The biaxial strain in the (0001) plane at which the mean nearest-neighbour distance of TiAsCl (P3m1) reaches 2.5251 Å, within 0.0010 Å, is sought here by calculations with r2SCAN+rVV10 in VASP 6.6.1. The settings considered here are restricted to 0, +1, +2 and +3 %.

Starting at 0 %, the calculation gives 2.5063 Å. It is known that stretching a crystal usually moves its atoms apart. With the current value too low, the calculation was therefore repeated at +2 %, which yielded 2.5205 Å.

From a straight line through the two most recent results, the target is expected at about +2.6 %. The run is made at +3 %, the nearest available setting, and gives 2.5280 Å. None of the available settings reproduces 2.5251 Å within the tolerance. It lies between the values for the adjacent settings +2 % and +3 %, of which +3 % is the closer, with 2.5280 Å. A straight line through both results reaches the target at approximately +2.6 %.